**Search over pressure for the target mean nearest-neighbour distance of Ga2CdAs2 (Cmmm)**

The goal is the pressure that brings the mean nearest-neighbour distance of Ga2CdAs2 (Cmmm) to 2.599 Å, with a tolerance of 0.003 Å. The runs use r2SCAN+D3(BJ) in VASP 6.6.1. Only the settings 0, 2, 4 and 6 GPa are available for runs.

Starting at 6 GPa, the calculation gives 2.567 Å. Because pressure usually brings the atoms closer together, a result that is too low points to 4 GPa as the next setting. That run gives 2.583 Å. A straight line through the last two runs reaches the target at about 2.0 GPa. The nearest available setting is 2 GPa, which gives 2.600 Å. With the result inside the tolerance around the target of 2.599 Å, the search finishes after three runs.